Which share of Ga replaced by Al brings the band gap of Ga2InAs3 (I-4m2) to 1.57 eV, within 0.05 eV, was established by successive HSE03 calculations with the unnamed plane-wave code. Before the calculations, the structures were relaxed with PBEsol. Only the settings 0, 25, 50, 75 and 100 % can be examined, as the runs are restricted to these values.

The first calculation, at 100 %, gives 1.74 eV.

With the first run placed at one end of the range of settings and its result too high, the remaining candidates all lay on one side, and the following run, at 50 %, gave 1.26 eV.

The straight line connecting the two latest results crosses the target at about 82 %, and the nearest available choice, 75 %, gives 1.47 eV.

No available setting meets the target of 1.57 eV within the tolerance. It falls between the results of the adjacent settings 75 % and 100 %, of which 75 % comes closest with 1.47 eV. Linear interpolation between them places the target at roughly 84 %.